I searched for the pressure at which the volume per atom of SiO2 (Pa-3) comes to 7.28 Å³, with a tolerance of 0.01 Å³, running AM05 in VASP 6.6.1. The only settings I can do runs at are 0, 1.5, 3 and 6 GPa.

At 0 GPa the first calculation gives 7.35 Å³. The current value is too high. I went to 3 GPa because pressure lowers the volume per atom, and that run returned 7.29 Å³. That meets the target within the tolerance, after two runs.